Finding a crystal with a set elastic constant C44 among crystals of space group I4/mmm that contain antimony

Here the question was which of 8 crystals of space group I4/mmm that contain antimony reaches an elastic constant C44 of 25.5 GPa, to within 0.5 GPa. The candidates were done one after another with MACE-MPA-0 in MACE.

Here is the formation energy of each candidate, taken from earlier calculations:

```
candidate   formation energy (eV/atom)
Ca8Sb4H2O                      -1.2604
K2SrSb2O7                      -1.9774
Li2PbSb2O7                     -1.6585
Y4Sb2O                         -1.4902
SrCaSb                         -0.9162
K5Sr2Sb3                       -0.5966
Sr4Sb2O                        -1.6213
KFe2Sb2                        -0.0474
```

Among crystals of space group I4/mmm that contain antimony, a higher formation energy has mostly gone with a lower elastic constant C44 in earlier results. I used that to guide the choice.

For the first run I took K2SrSb2O7, and the result is 32.9 GPa.

This is more than the target, which points toward a higher formation energy. Li2PbSb2O7, with -1.6585 eV/atom, gives 75.9 GPa.

The result for Li2PbSb2O7 moved away from the target, against the rule of thumb, so the formation energy is not all that counts. The search goes on. To lower the result, we choose KFe2Sb2, whose formation energy of -0.0474 eV/atom is higher. The calculation gives 25.5 GPa.

With 25.5 GPa, KFe2Sb2 is close enough to 25.5 GPa. That makes three runs altogether.